This memo covers a search through 13 crystals that contain tin for a band gap of 2.53 eV, with a tolerance of 0.10 eV. I run r2SCAN calculations in VASP 6.6.1 on one candidate at a time. Before these calculations, all structures had been relaxed with PBEsol. The table below gives the known mean atomic mass of each candidate.

| candidate | structure | mean atomic mass (u) |
|---|---|---|
| VSnN2 | R-3m | 49 |
| BaZr2SnO6 | Pmm2 | 53 |
| MgZnSn2O6 | Cm | 42 |
| Ni3Ag3Sn2 | Amm2 | 92 |
| Si4Ge2SnC3 | I-4m2 | 41 |
| Ag2SiSnCO7 | P2_1/m | 41 |
| Ti3Nb3SnSb | R3 | 83 |
| ZrSiGeSnO8 | Pm | 37 |
| ZnSnO2 | P2_1/m | 54 |
| CdCu2SnS4 | I-4 | 61 |
| SiGeSn2O8 | Cmm2 | 39 |
| Pt3SnTe8 | P-3m1 | 144 |
| InAu2Sn | Pmn2_1 | 157 |

Earlier results for crystals that contain tin show that those with a higher mean atomic mass mostly have a smaller band gap. This relation guides the choice among the candidates.

1. The first calculation, for MgZnSn2O6, gives a band gap of 2.14 eV.
2. Below the target, so next comes ZrSiGeSnO8, whose mean atomic mass is lower at 37 u. It gives 2.53 eV.

That matches the target of 2.53 eV, and the search ends after two runs.